Searching crystals of three elements for a target minimum direct gap

We look among 8 crystals of three elements for one with a minimum direct gap of 1.80 eV, to within 0.10 eV. Each candidate is calculated separately with PBEsol in CP2K 2026.2.

The volumes per atom of the candidates, known from earlier calculations, are as follows:

```
candidate,structure,volume per atom (Å³)
SiGeO4,Pmma,19.243
Sr5Se4O,I4/mmm,28.234
TiSi2O6,C222,15.768
YInN2,R-3m,13.540
LaLuSe3,C2/m,27.567
ScNbO4,P-4m2,10.456
Al3GaO6,R3,8.961
SrHfO3,Pnma,13.461
```

For crystals of three elements, previous results indicate that the minimum direct gap mostly falls as the volume per atom rises: a larger volume per atom tends to mean a smaller minimum direct gap. The choice of candidate follows this trend.

The first candidate is ScNbO4, and its minimum direct gap comes out at 2.10 eV. Too high. We move to a crystal with a larger volume per atom, namely SrHfO3 (13.461 Å³), which gives 4.20 eV. With SrHfO3, the value moved further from the target, which the rule of thumb did not predict. Volume per atom alone is not enough, so we keep searching. To bring the value down toward the target, we try a larger volume per atom. Sr5Se4O, at 28.234 Å³, gives 1.81 eV. This is close enough to the target, and the search among the candidates ends here after three runs.